To find the strain along [1-100] under uniaxial stress at which MgZnCd2S4 (P3m1) has a volume per atom of 23.30 Å³ (within 0.01 Å³), I did a series of r2SCAN runs with VASP 6.6.1. I should mention that I'm limited to -1, 0, +1 and +2 %, and runs at any other setting aren't possible.

I started at +2 %, which gave 23.37 Å³. So far the value had come out too high. As stretching a crystal usually gives it more volume, the sensible next step was +1 %, and that run gave 23.30 Å³. That falls within the tolerance, so no further runs were needed.